This entry searches for the strain along [001] under uniaxial stress at which Al2InAs3 (Imm2) has a mean nearest-neighbour distance of 2.487 Å, within 0.001 Å. All runs use r2SCAN in VASP. Runs are available only at -1, 0, +1 and +2 %.

At +1 %, the first run gives 2.483 Å.

The value is too low, and stretching a crystal usually moves its atoms apart. So +2 % comes next. It gives 2.487 Å.

This is within the tolerance. The search ends.